## Setting the minimum direct gap of SnPbSe2 (R-3m) through the choice of thickness of a film with (11-20) faces

Question: at which thickness of a film with (11-20) faces does the minimum direct gap of SnPbSe2 (R-3m) reach 1.5 eV, within 0.1 eV? We answer it with calculations using PBE in SIESTA 5.4.2. Structure relaxation was done separately, with r2SCAN. The available settings are 4.3, 8.7, 13 and 17.3 Å. There are no runs at any other setting.

Starting point: 13 Å, which gives 0.8 eV. 17.3 Å next, since the result is too low and a single run shows no direction. It gives 0.6 eV. That step went the wrong way, so next is 4.3 Å, on the other side. It gives 1.5 eV. That meets the target of 1.5 eV within the tolerance, which ends the search.